Biaxial strain in the (001) plane as a means of setting the volume per atom of W4Mo3 (Fmmm)

The following runs, performed with LAK in VASP 6.6.1, seek the biaxial strain in the (001) plane that brings the volume per atom of W4Mo3 (Fmmm) to 16.33 Å³, with a tolerance of 0.01 Å³. Calculations are available only at the following settings: -0.5, 0, +0.5 and +1 %.

Starting at +1 %, the value obtained is 16.61 Å³. So far the result is too high. It is known that stretching a crystal usually gives it more volume. The search therefore moves to +0.5 %, which yields 16.52 Å³. From the last two runs, a linear estimate puts the target at about −0.56 %. Of the settings available, −0.5 % lies closest, and there the result is 16.32 Å³. This value meets the target of 16.33 Å³ within the tolerance, which concludes the search.

The table that follows gathers all of the runs described above, in their original order.

| strain (%) | volume per atom (Å³) |
|---|---|
| 1 | 16.61 |
| 0.5 | 16.52 |
| −0.5 | 16.32 |